**Determination of the biaxial strain in the (001) plane that sets the volume per atom of SnO2 (rutile)**

To find the biaxial strain in the (001) plane giving SnO2 (rutile) a volume per atom of 12.63 Å³ (tolerance 0.05 Å³), a series of RPBE calculations was run in VASP. Calculations are available only at the following settings: -3, -1.5, 0, +1.5 and +3 %.

A first calculation at 0 % yields 12.86 Å³.
So far the value is too high. It is known that stretching a crystal usually gives it more volume. The next setting is therefore −1.5 %, which gives 12.61 Å³.
The deviation from the target is within the tolerance, which ends the search.
By interpolation between the calculated points, exactly 12.63 Å³ corresponds to roughly −1.38 %.